Control of pressure in Ce (fcc) by volume per atom

This study identifies, by calculation, the volume per atom required for the pressure of Ce (fcc) to equal -4.9 GPa within 0.5 GPa. All runs use LDA as implemented in the unnamed code. The search is restricted to the discrete settings 20.449, 24.167, 25.097 and 26.026 Å³.

A first run is performed at 20.449 Å³ and gives 9.4 GPa.

The result to date is too high. It is established that a smaller volume means a higher pressure, so the search continues with 25.097 Å³, for which a value of -3.6 GPa is obtained.

The direction of the last step was correct but its size too small. Continuing to 26.026 Å³ gives -4.8 GPa.

The target is reproduced within the tolerance, and the search terminates at this point.